Screening crystals of space group Pm by formation energy

Calculations with the unnamed code, using r2SCAN+D4, are performed candidate by candidate in order to find which of 10 crystals of space group Pm has a formation energy of −1.43 eV/atom, within 0.05 eV/atom.

The volume per atom of every candidate is already known from previous calculations. The values are as follows.

| candidate | volume per atom (Å³) |
|---|---|
| BiSbAsPO8 | 13.96 |
| In4TeSe2S | 30.79 |
| BiSbAs2O8 | 14.57 |
| Zn8TeSe3S4 | 21.53 |
| BiSbP2O8 | 13.37 |
| In4Se3S | 29.05 |
| Zn4Cd4TeSe3S4 | 24.36 |
| Bi4SeS5 | 26.88 |
| Cd8TeSe3S4 | 27.46 |
| Bi4Se5S | 28.86 |

In earlier results for crystals of space group Pm, the volumes per atom and formation energies have mostly risen together, a larger volume per atom usually meaning a higher formation energy. The selection follows this pattern.

For Zn8TeSe3S4, the first crystal calculated, the formation energy is −0.87 eV/atom. The value lies above the target, and BiSbAs2O8, whose volume per atom of 14.57 Å³ is smaller, is tried next. The result is −1.43 eV/atom. This is the crystal that was looked for, and no further candidates need be examined.